The question was which of 11 crystals that contain aluminium had a mean nearest-neighbour distance of 2.5570 Å, within 0.0300 Å. We calculated the mean nearest-neighbour distance one candidate at a time, with PBEsol in ABINIT. We already had the mean atomic mass of all candidates. Here it is.

| candidate | structure | mean atomic mass (u) |
|---|---|---|
| AlInBi2 | R3m | 139.94 |
| AlGa2BP2N2 | Pm | 33.40 |
| Al4Sb3As | P-43m | 68.52 |
| GaAl3N4 | P3m1 | 25.84 |
| ScAlGa2N4 | Cmmm | 33.43 |
| Al2AsP | Pmm2 | 39.96 |
| AlCuS2 | I-42d | 38.66 |
| AlIn2AsP2 | I-4m2 | 65.58 |
| YAl5N6 | P-3m1 | 25.65 |
| Al3InO6 | R3 | 29.18 |
| Al3GaSbAs2P | Pm | 56.66 |

Among crystals that contain aluminium, a higher mean atomic mass had mostly gone with a larger mean nearest-neighbour distance in earlier results. We used this to choose. We started with Al3InO6. It gave 1.8974 Å. Too low. The next candidate needed a higher mean atomic mass. AlIn2AsP2 had 65.58 u and gave 2.4839 Å. A linear estimate placed the target at a mean atomic mass of about 70.12 u. Among the remaining crystals, Al4Sb3As was closest at 68.52 u. It came out at 2.5644 Å. The crystal matched the target. We stopped here.